### Crystals that contain cadmium: looking for a chosen minimum direct gap

Among 13 crystals that contain cadmium, we want one whose minimum direct gap comes to 1.32 eV, within 0.10 eV. Calculations run one candidate at a time with LDA in SIESTA 5.4.2.

From earlier calculations, the formation energy is already known for every candidate:

| candidate | structure | formation energy (eV/atom) |
|---|---|---|
| MgCd2S3 | Pmn2_1 | -0.9865 |
| HfCdO3 | R-3 | -3.0048 |
| Mg4CdO5 | Immm | -2.7199 |
| MgZn2CdO4 | P3m1 | -1.9088 |
| ZnCd2F6 | P-3m1 | -2.5038 |
| Cd6SeS5 | P3m1 | -0.6811 |
| BeCd2Se3 | P3m1 | -0.4521 |
| CdS | NiAs type | -0.6072 |
| MgZn2CdS4 | P3m1 | -0.9758 |
| Cd2PbSeS2 | P3m1 | -0.5226 |
| Mg2ZnCdO4 | R-3m | -2.4322 |
| Mg2CdHg2Se5 | I-4m2 | -0.6913 |
| MgZn2CdSe4 | P3m1 | -0.7098 |

In earlier results for crystals that contain cadmium, the ones whose formation energy is higher mostly have a minimum direct gap that is smaller, so the formation energy is a useful guide here.

1. The first candidate is MgZn2CdS4, and its minimum direct gap comes out as 1.80 eV.
2. The result is too high, so the next formation energy should be higher. Cd2PbSeS2 has -0.5226 eV/atom. It gives 1.37 eV.

That matches the target of 1.32 eV, and the search ends after two runs.